## Finding the pressure that gives NiCu4Ag2 (I4mm) the wanted mean nearest-neighbour distance

At which pressure does the mean nearest-neighbour distance of NiCu4Ag2 (I4mm) come to 2.4773 Å, within 0.0030 Å? We answer this with vdW-DF-cx calculations in SIESTA 5.4.2. The settings we can compute are limited to 0, 4, 8, 12 and 16 GPa.

To begin with, we calculate at 0 GPa and get 2.5138 Å. With the value too high at this point, the physics helps: pressure usually brings the atoms closer together. Following that, the next setting is 8 GPa, which gave 2.4779 Å. That is inside the tolerance for a target of 2.4773 Å, so we stop after two runs.